Search over share of Cd replaced by In for a target maximum gap near the Fermi level in CdCl2 (sheet)

Goal: find the share of Cd replaced by In at which the maximum gap near the Fermi level of CdCl2 (sheet) reaches 2.57 eV, within 0.02 eV. We run PBEsol calculations in VASP. We can run the calculations only at 0, 8.33, 14.29 and 25 %.

Starting point 25 %. Result: 2.47 eV. At the extreme setting tried first, the value is too low, so only one direction is open. The next run takes 14.29 % and returns 2.58 eV.

That lies close enough to 2.57 eV, and the search ends after two runs. Between the runs, interpolation places exactly 2.57 eV at roughly 15.26 %.